### Share of N replaced by C as a handle on the lattice parameter c of Zr3HfN4 (I4/mmm)

The goal is to find the share of N replaced by C at which the lattice parameter c for Zr3HfN4 (I4/mmm) comes to 9.293 Å, within 0.010 Å. I ran PET-MAD-S 1.6 calculations in UPET 0.3.1 at several settings. Only 0, 37.5, 50, 75 and 100 % are available as settings for the runs, so intermediate values can't be checked directly.

The first run, at 75 %, gives 9.341 Å. Too high. With only one point it isn't clear which way to move, so I tried 50 % next and got 9.289 Å. This one is inside the tolerance, which ends the search.